The question here is at which biaxial strain in the (11-20) plane the mean nearest-neighbour distance of Mg3Zn4O7 (R3m) reaches 1.990 Å, within 0.001 Å. Calculations with SevenNet-l3i5 in SevenNet 0.13.0 answer it. Keep in mind that we can only run the calculations at -1, 0, +1 and +2 %, so the answer has to be one of those settings.

A first run at +1 % gives 2.006 Å. The current result is too high, and stretching a crystal usually moves its atoms apart. Putting those two together, the next setting to try was -1 %. It gave 1.990 Å. This is close enough to the target of 1.990 Å, and the search ends after two runs.